The task is to find which of 12 crystals that contain oxygen reaches a band gap of 3.0 eV ±0.2 eV. Candidates are run one by one with PBE in CP2K. Earlier calculations give the formation energy of each candidate:

| candidate | formation energy (eV/atom) |
|---|---|
| SrHfTiSnO6 (F-43m) | −2.81 |
| MgIn2O4 (spinel) | −1.80 |
| BaCaTi2O6 (Pmm2) | −3.09 |
| VBi2SbO8 (P-1) | −1.44 |
| SrCaHf2O6 (P4/mmm) | −3.36 |
| ZrGe2O6 (C222) | −2.04 |
| WSbO5 (Pnma) | −1.48 |
| Sc2TiSiO7 (Cm) | −3.21 |
| Na7InO4 (C2/m) | −0.91 |
| K2TaNbO6 (Pm) | −2.63 |
| TaNbAl2O8 (I-4) | −2.80 |
| Sc2TiPbO6 (Pmn2_1) | −2.81 |

For crystals that contain oxygen, previous calculations show formation energy and band gap mostly moving in opposite directions: a higher formation energy, a smaller band gap. The choice follows from that.

1. First up: Sc2TiSiO7, giving 4.0 eV.
2. Too high. A higher formation energy should help, so TaNbAl2O8 (−2.80 eV/atom) comes next and yields 3.0 eV.

That is the one, so no further candidates need to be checked.